Target: mean nearest-neighbour distance of 2.179 Å for HfMoN2 (P-6m2), within 0.001 Å. Setting to vary: biaxial strain in the (10-10) plane. Calculations with PBEsol in VASP 6.6.1. The available settings are -0.8, 0, +0.8 and +1.6 %. Nothing in between can be run.

At +0.8 % the value is 2.190 Å. Value too high at this point. Stretching a crystal usually moves its atoms apart, so we try −0.8 % next. The run gives 2.179 Å. This is within the tolerance of the target. The search ends.